WN (WC type): adjusting strain along [1-100] under uniaxial stress to reach a set transverse strain

The question was at which strain along [1-100] under uniaxial stress the transverse strain of WN (WC type) reaches -0.6 %, within 0.1 %. We answered it with SevenNet-0 calculations in SevenNet 0.13.0. The possible settings were -1.6, -0.8, +0.8 and +1.6 %, and runs were restricted to these.

We started at +0.8 %, which gave -0.3 %. Because a crystal that is stretched in one direction usually shrinks across it and the last result was too high, the next setting followed directly: +1.6 %. Its run gave -0.6 %. This was within the tolerance, so the search ended after two runs.